The task is to find, among 14 crystals that contain sulfur, one with a minimum direct gap of 4.1 eV ± 0.1 eV. Candidates are calculated one by one with rVV10 in VASP.

The mean atomic mass of each candidate is listed below. These values are already known.

| candidate | structure | mean atomic mass (u) |
|---|---|---|
| SnS2 | R-3m | 61 |
| WMoS4 | P-6m2 | 68 |
| InS | R3m | 73 |
| RbYS2 | R-3m | 60 |
| Ge4Sn4Te9S3 | P1 | 100 |
| SO2 | Aea2 | 21 |
| Zr3SeS5 | R3 | 57 |
| MoS2 | P6_3/mmc | 53 |
| AsS2 | C2/m | 46 |
| FePS3 | C2/m | 37 |
| Mo4Te3Se4S | Pm | 93 |
| H12C11S | P-1 | 7 |
| InBiS3 | R3m | 84 |
| H4CSN2 | P2_1/c | 10 |

For crystals that contain sulfur, earlier results link mean atomic mass and minimum direct gap. A higher mean atomic mass usually comes with a smaller minimum direct gap. The next candidate is chosen on this basis.

First comes AsS2, with a minimum direct gap of 1.2 eV. That is too low. The next candidate has a lower mean atomic mass. It is H4CSN2, at 10 u, and it gives 4.1 eV. This is the crystal that was sought. The search ends.